Which of 11 crystals that contain arsenic has a mean nearest-neighbour distance of 2.4355 Å, within 0.0200 Å? To answer this, the mean nearest-neighbour distance is calculated candidate by candidate at the PBE level using GPAW 26.7.0. The candidates and their known values of the mean atomic mass are given in the following table.

```
candidate   structure  mean atomic mass (u)
LiZnFe2As2       P4mm                    56
AlInBiAs         P3m1                   106
CoAuAs2         P-3m1                   101
CsCa4AsO3       P-6m2                    46
SrAg4As2         R-3m                    96
Al6AsP5          P3m1                    33
BeGeAs2           R3m                    58
Zn2PbAsP         P4mm                    89
RbAsF6            R-3                    34
K4CdAs2          R-3m                    60
In4SbAs2P       P-42m                    95
```

Previous results for crystals that contain arsenic reveal a positive correlation: those with a higher mean atomic mass mostly exhibit a larger mean nearest-neighbour distance. This informs the order of evaluation.

1. For the first candidate, Al6AsP5, the calculated mean nearest-neighbour distance is 2.3969 Å.
2. The result is below the target, so RbAsF6, with a higher mean atomic mass of 34 u, is calculated next and gives 1.9300 Å.
3. RbAsF6 does not follow the expected trend, as its result lies further from the target. Evidently the mean atomic mass is not decisive on its own, and further candidates are calculated. With the value too low, a higher mean atomic mass is sought, and Zn2PbAsP (89 u) is selected. It returns 2.6089 Å.
4. As this exceeds the target, a crystal with a lower mean atomic mass is chosen next: K4CdAs2, with 60 u, which gives 3.0230 Å.
5. The result for K4CdAs2 moved away from the target, contrary to the rule of thumb, indicating that the mean atomic mass alone does not determine the outcome. The search therefore continues. With the value too high, a lower mean atomic mass is sought, and CsCa4AsO3 (46 u) is selected. It returns 2.4165 Å.

CsCa4AsO3 meets the target with 2.4165 Å, after five runs.